Search among 14 crystals that contain ruthenium for one with a density of states near the Fermi level of 1.19 states/eV per atom, with a tolerance of 0.04 states/eV per atom. The density of states near the Fermi level of each candidate is calculated in turn, with WC in FLEUR. Structures were relaxed beforehand with PBEsol. For guidance, the table gives the known mean atomic mass of every candidate.

| candidate | mean atomic mass (u) |
|---|---|
| GdRu3 (Cu3Au type) | 115.1 |
| YAl2Ru3 (P6/mmm) | 74.3 |
| ZrRuSi2 (Pmc2_1) | 62.1 |
| CoRuSi2 (P4/mmm) | 54.0 |
| ZrNiRuSi2 (I-4m2) | 61.4 |
| TiTaCo2Ru2 (Imm2) | 91.5 |
| CoNiRu (I4mm) | 72.9 |
| CoRu2Sn (Heusler) | 94.9 |
| PtRu3 (R-3m) | 124.6 |
| Ga2Ru (P4/mmm) | 80.2 |
| NiCuRu (I4mm) | 74.4 |
| RuWC (R3m) | 99.0 |
| MnCoRuSi (F-43m) | 60.8 |
| CoRuSi4 (R-3m) | 45.4 |

Earlier results for crystals that contain ruthenium show that those with a higher mean atomic mass mostly have a higher density of states near the Fermi level. This guides the choice among the candidates. Starting with MnCoRuSi, the result is 0.52 states/eV per atom. Since this falls short, a candidate with a higher mean atomic mass is chosen: CoRu2Sn (94.9 u), which returns 1.62 states/eV per atom. A linear estimate from the last two results places the target near a mean atomic mass of 81.6 u. The closest remaining candidate is Ga2Ru (80.2 u), which gives 0.36 states/eV per atom. The two most recent results, joined by a straight line, point to a mean atomic mass of roughly 89.9 u. TiTaCo2Ru2, with 91.5 u, is the nearest remaining candidate, and its calculation gave 1.20 states/eV per atom. After four runs, TiTaCo2Ru2 hits the target of 1.19 states/eV per atom with 1.20 states/eV per atom.